The question is at what share of Zn replaced by Hg the lattice parameter b of ZnSe (wurtzite) equals 7.08 Å, give or take 0.03 Å. Each run is an r2SCAN calculation in VASP. Calculations can be done at 0, 25, 50, 75 and 100 % and at no other setting.

At 0 %, the result is 6.93 Å. Too low on the first run, at the edge of the range. Only one direction is left to search. With 50 %, the result is 7.27 Å.

Drawing a straight line through the last two results gives roughly 22 %. The nearest setting we can use is 25 %, and it gives 7.09 Å. That is within the tolerance, so the search stops here.